Among 9 crystals of three elements, we look for a band gap of 4.354 eV, within 0.200 eV, by computing one candidate at a time with HSE06 in the unnamed code. The geometries stem from an earlier relaxation at the PBEsol level. The following table gives the known mean atomic mass of each candidate.

| candidate | structure | mean atomic mass (u) |
|---|---|---|
| MnPtTe2 | Pmma | 126.30 |
| TiTa3N2 | P3m1 | 103.12 |
| LaScO3 | Pnma | 46.37 |
| InAgO | P-42m | 79.56 |
| YPtBi | half-Heusler | 164.32 |
| GaAlAs2 | P3m1 | 61.64 |
| MnCrSe2 | P-3m1 | 66.22 |
| Zr3SnO8 | Pm-3m | 43.36 |
| In5Sb2P3 | I-4m2 | 91.05 |

The choice of candidates follows a trend seen in earlier results for crystals of three elements. In these, a higher mean atomic mass usually comes with a smaller band gap. The first candidate is In5Sb2P3, whose band gap comes out at 0.545 eV. Since the result is too low, the next candidate has a lower mean atomic mass. LaScO3 (46.37 u) gives 5.894 eV. A linear estimate from the last two results places the target near a mean atomic mass of 59.23 u. The nearest remaining candidate, GaAlAs2 with 61.64 u, yields 1.617 eV. The search does not yield a crystal. By the guiding rule and the computed results, a suitable crystal has a mean atomic mass above 46.37 u and below 61.64 u. None of the candidates left untried meets this condition. The nearest value among the results belongs to LaScO3 and amounts to 5.894 eV.